Search over biaxial strain in the (0001) plane for a chosen volume per atom of MgZnO2 (R-3m)

Question: at which biaxial strain in the (0001) plane does the volume per atom of MgZnO2 (R-3m) reach 9.059 Å³, within 0.020 Å³? I answer it with LDA calculations in CP2K 2026.2. Runs are possible at -2.4, -1.6, -0.8 and 0 % only, so I have to work with those points.

First run at 0 %: 9.370 Å³. Stretching a crystal usually gives it more volume. With the current value too high, that points me to −0.8 %, and the run there gives 9.266 Å³. Drawing a straight line through the last two results, I expect the target near −2.39 %. I run the closest setting, −2.4 %, and get 9.059 Å³. Close enough to 9.059 Å³. I stop the search after three runs.